At what pressure does the density of Sr3HfTi2O9 (P4/mmm) come to 6.09 g/cm³, within 0.03 g/cm³? Calculations with PBE in the unnamed code will settle this. The calculations are limited to a fixed set of settings, namely 0, 4, 8, 12 and 16 GPa, and no values in between are available.

We begin at 16 GPa and obtain 6.32 g/cm³.
The value so far is too high. Since pressure raises the density, the next setting should lie on the side this indicates, and so we take 12 GPa, which gives 6.20 g/cm³.
A straight line through the last two runs reaches the target at about 8.3 GPa. The nearest available setting is 8 GPa, and it gives 6.09 g/cm³.
The result is close enough to the target of 6.09 g/cm³, and no further runs are needed.

In order of execution, the runs discussed so far are summarised below.

| pressure (GPa) | density (g/cm³) |
|---|---|
| 16 | 6.32 |
| 12 | 6.20 |
| 8 | 6.09 |